Question: which of 13 crystals that contain strontium has an elastic constant C11 of 122.58 GPa, within 10.00 GPa? The elastic constant C11 is calculated for one candidate at a time with MACE-MPA-0 in MACE. Candidates and their formation energy from prior calculations:

```
candidate            formation energy (eV/atom)
SrSi2Sn2 (P-3m1)                         -0.057
SrCaHf2O6 (Fm-3m)                        -3.464
Sr2HfPbO6 (Fm-3m)                        -2.646
BaSr2Hf3O9 (P-3m1)                       -3.523
BaSrIrO4 (I4mm)                          -2.032
SrCd2Bi2 (P-3m1)                         -0.390
Sr3Ti2NbO9 (P4/mmm)                      -3.185
Ba2SrHf3O9 (P4/mmm)                      -3.526
SrSi2Ge2 (P-3m1)                         -0.115
Sr2TiOsS6 (I4/m)                         -1.114
SrTi2SnO6 (Fm-3m)                        -2.831
SrCeH6 (R-3m)                            -0.524
Sr3Zr2SnO9 (P4/mmm)                      -3.013
```

Guide for the search: in crystals that contain strontium, earlier results pair a higher formation energy mostly with a lower elastic constant C11. For SrSi2Ge2, calculated first, the result is 60.01 GPa. Being below the target, this result points to a crystal with a lower formation energy. Sr2TiOsS6, whose formation energy is -1.114 eV/atom, gives 120.18 GPa. The target was 122.58 GPa, and this crystal meets it. Search stopped after two runs.